### Searching crystals of two elements for a target band gap

Search over 10 crystals of two elements for a band gap of 0.55 eV within 0.04 eV. Method: optB86b-vdW in VASP, one candidate per run. Earlier calculations give the mean nearest-neighbour distance of each candidate:

| candidate | mean nearest-neighbour distance (Å) |
|---|---|
| HfO2 (rutile) | 2.084 |
| InC (P6_3/mmc) | 2.229 |
| Si5Sn (Imm2) | 2.395 |
| MoN2 (P6_3/mmc) | 1.620 |
| LuPt3 (Cu3Au type) | 2.869 |
| Si5Ge3 (Pm) | 2.376 |
| W2N3 (P6_3/mmc) | 2.059 |
| YN (rock salt) | 2.439 |
| Ti3W5 (Im-3m) | 2.734 |
| ReGe2 (I4/mmm) | 2.706 |

For crystals of two elements, earlier results link a larger mean nearest-neighbour distance mostly to a smaller band gap. The next candidate is picked accordingly.

The first candidate is Ti3W5, with a band gap of 0.00 eV. The result is too low. YN, with the smaller mean nearest-neighbour distance of 2.439 Å, follows and gives 0.18 eV. Below the target, so a smaller mean nearest-neighbour distance is needed: Si5Ge3, at 2.376 Å, gives 0.58 eV. This is the crystal sought. The search took three runs.